Share of Ni replaced by Pd required for a target formation energy in CoNi3Si8 (Pmmm)

The task is to find the share of Ni replaced by Pd at which the formation energy of CoNi3Si8 (Pmmm) reaches -0.398 eV/atom, within 0.009 eV/atom. This is determined by calculations with r2SCAN in VASP. Permitted settings for the runs: 0, 33.3, 66.7 and 100 %.

The first run, at 66.7 %, gives -0.275 eV/atom.

This is above the target. Since one run does not show which direction to take, a second run is made at 33.3 %. It gives -0.331 eV/atom.

Direction correct, step insufficient. The next run at 0 % gives -0.403 eV/atom.

This meets the target of -0.398 eV/atom within the tolerance, and the search stops here.

By interpolation between the calculated points, exactly -0.398 eV/atom corresponds to roughly 2.3 %.